This part asks at which biaxial strain in the (111) plane the maximum zone-centre phonon frequency without LO shift of AgCl (rock salt) comes to 100.82 cm⁻¹, with a tolerance of 1.00 cm⁻¹. To answer this, calculations were run with PBE in Quantum ESPRESSO. Calculations can only be carried out at the following settings: -3, -2, -1 and 0 %.

The value at 0 %, the first setting tried, is 94.43 cm⁻¹.

Since the first result was too low and it came from the setting at the very end of the range, the search had to move in the only direction left. This led to −2 %, which gave 107.31 cm⁻¹.

A linear estimate from the last two runs gives about −1.0 %. The next run is therefore made at −1 %, the nearest available setting, and gives 100.97 cm⁻¹.

The result is within the tolerance, so the search is complete after three runs.